MgZnAl4O8 (F-43m): Young's modulus against share of Al replaced by Sc

For MgZnAl4O8 (F-43m), the Young's modulus should be 200.61 GPa, within 2.00 GPa. Which share of Al replaced by Sc gives this? SevenNet-l3i5 calculations in SevenNet are used to find out. Runs are possible only at 25, 50, 75 and 100 %.

The first run is at 25 %. It gives 220.43 GPa. The first run sat at an end of the range. Its value was too high. So only the settings on one side are left. We try 50 % next and get 200.83 GPa. 200.83 GPa at 50 % meets the target. Done after two runs.